### What strain along [11-20] under uniaxial stress brings Sr3Zr2NbO9 (P-3m1) to the wanted volume per atom

At which strain along [11-20] under uniaxial stress does the volume per atom of Sr3Zr2NbO9 (P-3m1) reach 14.303 Å³, within 0.006 Å³? Calculations with PET-OMat-S in UPET 0.3.1 answer this. We are restricted to runs at 0, +0.75, +1.5 and +2.25 %.

The first run, at 0 %, gives 14.264 Å³.
It is known that stretching a crystal usually gives it more volume. Since the value so far is too low, this points the search toward +1.5 %, and that setting gives 14.332 Å³.
From a straight line through the two latest points, the target should be near +0.86 %. At +0.75 %, the nearest possible setting, we get 14.303 Å³.
Since this value lies within the tolerance, no further run is needed.